Among 14 films that contain molybdenum, one with a surface energy of 2.29 J/m², within 0.09 J/m², was searched for by calculating candidates one by one with r2SCAN in VASP. For each candidate, the table below lists the mean nearest-neighbour distance from earlier calculations.

| candidate | crystal structure | film | mean nearest-neighbour distance (Å) |
|---|---|---|---|
| Pt2Mo(001) | Immm | 4.1 Å | 2.763 |
| MoP2(010) | Cmc2_1 | 5.6 Å | 2.276 |
| Ti3MoN2(010) | Imm2 | 4.2 Å | 2.012 |
| Nb3MoCN2(100) | I4mm | 6.5 Å | 2.094 |
| BaMoS4(001) | I4_1/a | 12.2 Å | 2.355 |
| TiMo2S4(010) | C2/m | 4.7 Å | 2.339 |
| HfMoN2(11-20) | P-6m2 | 5.4 Å | 2.102 |
| TaWMo3(010) | Cm | 6.7 Å | 2.677 |
| Ta2WMoSi8(010) | Cmm2 | 8.0 Å | 2.521 |
| Ta2Mo5(101) | I4/mmm | 9.4 Å | 2.636 |
| Zr3Ru2MoSi3(010) | Amm2 | 5.9 Å | 2.555 |
| Nb2MoSi6(001) | C222 | 13.1 Å | 2.548 |
| TiMoC(100) | I-4m2 | 4.2 Å | 2.052 |
| Mo2SiC(100) | Pmn2_1 | 4.5 Å | 2.121 |

The choice of the next candidate was based on earlier results for films that contain molybdenum, in which a larger mean nearest-neighbour distance mostly accompanies a higher surface energy.

With MoP2(010) as the first candidate, the surface energy is 1.37 J/m².

Next, Ta2WMoSi8(010) was chosen for its larger mean nearest-neighbour distance of 2.521 Å, since the previous value was too low. It yields 2.21 J/m².

No other candidates were needed, because this crystal meets the target of 2.29 J/m² within the tolerance.